The aim here is to find the biaxial strain in the (0001) plane at which Ru (hcp) has a strain normal to the plane of 0.408 %, give or take 0.080 %. Each run uses HSE06 in VASP 6.6.1. The available settings are limited to -1.6, -0.8, +0.8 and +1.6 %.

At +1.6 %, the first result is -0.828 %.
The current value is too low. It is known that a crystal that is stretched in a plane usually gets thinner across it, so +0.8 % is the sensible next setting. It gives -0.430 %.
Using a straight line through the two latest runs, the estimate is about -0.88 %. The nearest setting available is -0.8 %. Result: 0.399 %.
This result is within tolerance, and the search is done.